## Screening crystals of space group P1 for a specified volume per atom

The volume per atom of 11 crystals of space group P1 is calculated one candidate at a time, with PBEsol in VASP 6.6.1, until one reaches 13.46 Å³ within 0.50 Å³. The following table gives the known mean atomic mass of each candidate.

```
candidate  mean atomic mass (u)
CaSiH6                      9.3
W7S16                      78.3
In2SbAs                   106.6
PbHNO4                     40.9
Al8B4P9N3                  24.2
TiO                        31.9
Ga2AsN                     57.1
Zr2N                       65.5
AlN                        20.5
Mg7ZnS8                    30.7
Ga2Cu                      67.7
```

Among crystals of space group P1, those with a higher mean atomic mass have mostly had a larger volume per atom in earlier results, and the search uses this.

The search starts with Ga2Cu, which gives 15.03 Å³. This is too high, so the next candidate has a lower mean atomic mass: Ga2AsN, with 57.1 u. It gives 16.27 Å³. The rule of thumb fails for Ga2AsN, whose result lies further from the target. The mean atomic mass is not the only factor. A lower mean atomic mass should lower the result, so PbHNO4 (40.9 u) follows and gives 13.54 Å³. With 13.54 Å³, PbHNO4 meets the target.